## Finding the strain along [1-100] under uniaxial stress that gives MoC (WC type) the density we want

So, for MoC (WC type): which strain along [1-100] under uniaxial stress brings its density to 8.59 g/cm³, to within 0.01 g/cm³? We'll work it out with SCAN, using VASP 6.6.1. The runs are limited to -2, -1, 0, +1 and +2 %, with nothing in between.

First try: +1 %, which gives 8.64 g/cm³.

The value so far is too high, and we know that stretching a crystal usually lowers its density. That points us to +2 %, which gives 8.59 g/cm³. That's within the tolerance of the target, so we can stop here.